### Selecting from films that contain gallium by ionisation energy

Which of 17 films that contain gallium has an ionisation energy of 6.08 eV, within 0.05 eV? We compute the ionisation energy one candidate at a time with r2SCAN in VASP.

The mean nearest-neighbour distance of each candidate is known from earlier calculations and listed below.

| candidate | crystal structure | film | mean nearest-neighbour distance (Å) |
|---|---|---|---|
| GaBN2(11-20) | P3m1 | 4.3 Å | 1.583 |
| GaInP2(11-20) | R3m | 8.0 Å | 2.386 |
| AlGa2Sb2As(11-20) | P3m1 | 6.4 Å | 2.551 |
| GaIn2Sb3(010) | Imm2 | 13.5 Å | 2.730 |
| Al3Ga2Sb4P(11-20) | R3m | 8.5 Å | 2.556 |
| GaIn2Sb2As(010) | Imm2 | 19.9 Å | 2.629 |
| Al2GaAs3(010) | Imm2 | 12.2 Å | 2.439 |
| AlGa2As3(010) | Cmc2_1 | 3.5 Å | 2.395 |
| Al5GaSb6(010) | Cm | 6.6 Å | 2.666 |
| Al3GaInP5(11-20) | R3m | 3.9 Å | 2.305 |
| Al3GaIn2As3P3(010) | Cm | 6.1 Å | 2.393 |
| GaInS3(001) | C2/m | 21.0 Å | 2.342 |
| Ga3InAs2P2(010) | Cm | 6.0 Å | 2.386 |
| AlGa2SbAs2(100) | I-4m2 | 6.2 Å | 2.488 |
| Ga2InSb3(100) | I-4m2 | 8.9 Å | 2.685 |
| GaIn4As5(100) | I-4 | 9.5 Å | 2.615 |
| GaAlSb2(010) | Pmc2_1 | 15.0 Å | 2.646 |

The choice is guided by earlier results for films that contain gallium: where the mean nearest-neighbour distance is larger, the ionisation energy is mostly lower.

The search begins with GaInS3(001), at 5.83 eV. Below the target, hence Al3GaInP5(11-20) next, whose mean nearest-neighbour distance of 2.305 Å is smaller. Result: 6.10 eV. The target, 6.08 eV, is met within tolerance, so the search ends with this crystal after two runs.